Among 16 films that contain nitrogen, one with a minimum direct gap of 0.39 eV is wanted. Results within 0.06 eV count as a match. The minimum direct gap comes from PBE calculations in VASP, done for one candidate after another.

The table below lists the mean nearest-neighbour distance of each candidate. These values come from earlier calculations.

```
candidate,crystal structure,film,mean nearest-neighbour distance (Å)
ZnSnN2(11-20),R3m,3.4 Å,1.94
AlN(0001),P6_3/mmc,18.8 Å,1.91
ScAlGaN3(010),Imm2,6.6 Å,2.09
GaInAsN(11-20),P3m1,5.6 Å,2.17
InN(11-20),wurtzite,7.1 Å,2.12
Mg2SiSnN4(100),I-4,4.7 Å,1.90
AlGaAsN(11-20),P3m1,7.1 Å,2.03
Y2Si3N4O3(100),P-42_1m,11.5 Å,1.76
Hf2SN2(11-20),P6_3/mmc,5.4 Å,2.15
B2PN(11-20),P3m1,4.3 Å,1.60
YSc5N6(100),C2/m,6.9 Å,2.26
LiNO2(010),Imm2,12.9 Å,1.48
YN(001),rock salt,7.4 Å,2.37
AlBN2(010),Cm,4.1 Å,1.57
InAlN2(010),Pmc2_1,17.4 Å,1.96
AlGa2AsPN(010),–,"7 Å, As at the surface",2.06
```

The choice of candidate follows earlier results. For films that contain nitrogen, the minimum direct gap mostly falls as the mean nearest-neighbour distance rises.

First, AlBN2(010) is calculated. The result is 1.44 eV. Since the value is too high, the search moves to a larger mean nearest-neighbour distance. The next candidate is AlN(0001), with 1.91 Å. It gives 3.16 eV. The rule of thumb did not work for AlN(0001). Its result moved away from the target. Clearly, the mean nearest-neighbour distance is not the only factor. The search goes on. Since the value is too high, the search moves to a larger mean nearest-neighbour distance. The next candidate is YN(001), with 2.37 Å. It gives 0.35 eV. The target of 0.39 eV is met within the tolerance. The search over crystals took three runs.